To find the strain along [11-20] under uniaxial stress giving Lu2S3 (R-3c) a transverse strain of -0.727 % (tolerance 0.070 %), a series of PBEsol calculations was run in VASP. Only the settings -2, -1, +1 and +2 % can be run.

The search starts at +1 %, with a result of -0.364 %.

The current result is too high. Since a crystal that is stretched in one direction usually shrinks across it, the next run uses +2 %, on the side this indicates. It gives -0.723 %. This meets the target of -0.727 % within the tolerance, and the search stops here.